The runs below search for the biaxial strain in the (0001) plane that gives Ga2SeS (P6_3mc) a density of 4.48 g/cm³, allowing 0.01 g/cm³ either way. They were done with PBE+D3(BJ) in VASP. Within this data set, results can only be looked up at -0.75, 0, +0.75 and +1.5 %.

A first run is made at 0 %. It gives 4.52 g/cm³.

The value so far is too high. Since stretching a crystal usually lowers its density, the next run uses +0.75 %, which gives 4.47 g/cm³. This is within the tolerance, and the search ends after two runs.